Progress report: searching crystals of space group F-43m that contain lead for a given shear modulus

The task is to find, among 8 crystals of space group F-43m that contain lead, a crystal whose shear modulus is 17 GPa to within 1 GPa. Each candidate is calculated separately using UPET 0.3.1 with PET-OMat-S. For each candidate, the volume per atom from earlier calculations is listed below.

```
candidate  volume per atom (Å³)
NaInPtPb                 21.390
TiCuPbH6                 11.064
CrCoIrPb                 15.660
SrNiWPbO6                12.947
Li2CuPb                  16.795
LiInPtPb                 19.962
YMgAuPb                  23.660
Fe2CoPb                  14.159
```

Earlier results for crystals of space group F-43m that contain lead indicate that the shear modulus tends to be lower when the volume per atom is larger, so I chose candidates with this in mind.

Starting with CrCoIrPb, I get 49 GPa for the shear modulus. Above target, so the next candidate is YMgAuPb, with a larger volume per atom of 23.660 Å³. It gives 17 GPa. This is the crystal I was looking for, so the search ends after two runs.